The goal is a longitudinal speed of sound of 3.2 km/s, within 0.2 km/s. We test 12 crystals that contain silicon one by one, using r2SCAN in VASP 6.6.1. The table lists the volume per atom of each candidate, taken from earlier calculations.

| candidate | volume per atom (Å³) |
|---|---|
| Si3Ge5 (P-43m) | 21.7 |
| NiRuSi (half-Heusler) | 13.6 |
| Si5Ge2Sn (Amm2) | 22.4 |
| SiCO4 (F-43m) | 13.2 |
| MoSi2 (I4/mmm) | 13.4 |
| Mg2SiGeP4 (I-4) | 21.4 |
| Si5Sn3 (P-43m) | 25.2 |
| WSi2 (P6_222) | 13.3 |
| Ba2Si (antifluorite) | 43.2 |
| PtIrSi (half-Heusler) | 15.0 |
| CdSiSb2 (I-42d) | 30.4 |
| VCo2Si2 (I4/mmm) | 12.1 |

This trend holds for crystals that contain silicon in earlier results: a larger volume per atom mostly means a lower longitudinal speed of sound. It guides the next choice.

We start with Mg2SiGeP4. It gives 6.9 km/s. Too high, so a crystal with a larger volume per atom is tried: Ba2Si, at 43.2 Å³, which gives 3.2 km/s. The result is close enough to 3.2 km/s, so this is the crystal looked for.